Among 12 point defects in crystals that contain tungsten, one is sought whose change in volume per atom equals 1.3 %, to within 0.1 %. Candidates are calculated one after another with PET-MAD-S 1.6+D3(BJ), using UPET. Previous calculations have established the distance to the site's neighbours of each candidate, and these values are summarized in the table.

| candidate | crystal structure | defect | mean distance to neighbours (Å) |
|---|---|---|---|
| WMoSe2S2 | Pm | Cl-doped, cell of 24 atoms | 2.4901 |
| WS2 | P6_3/mmc | N-doped, +2% biaxial strain in the (0001) plane, cell of 24 atoms | 2.0323 |
| WTeSe | P6_3mc | Cl-doped, cell of 24 atoms | 2.5235 |
| W3SeS5 | Cm | Mo-doped, cell of 27 atoms | 2.4283 |
| W2Se3S | P3m1 | As-doped, cell of 24 atoms | 2.5395 |
| W2TeS3 | P3m1 | Br-doped, cell of 24 atoms | 2.6095 |
| WMo3S8 | Pmm2 | Br-doped, cell of 24 atoms | 2.5938 |
| WMoO4 | P-6m2 | Cr-doped, +2% biaxial strain in the (0001) plane, cell of 24 atoms | 2.0477 |
| WMoP2Cl2 | P3m1 | Te-doped, cell of 24 atoms | 2.7099 |
| W4TeSe6S | P3m1 | Br-doped, cell of 48 atoms | 2.5631 |
| WMoSe3S | Pmn2_1 | 8.33% P | 2.4245 |
| W3MoSe4S4 | Pm | P-doped, cell of 24 atoms | 2.4193 |

For point defects in crystals that contain tungsten, the distance to the site's neighbours and the change in volume per atom have been found to rise together in most cases, which informs the selection of the next candidate.

Starting with WMoSe3S with 8.33% P, the calculated change in volume per atom amounts to -1.1 %. Because this value is below the target, the next calculation concerns Te-doped WMoP2Cl2, whose distance to the site's neighbours is larger, at 2.7099 Å. It returns 1.3 %. With this value the search is complete, as this crystal meets the requirement.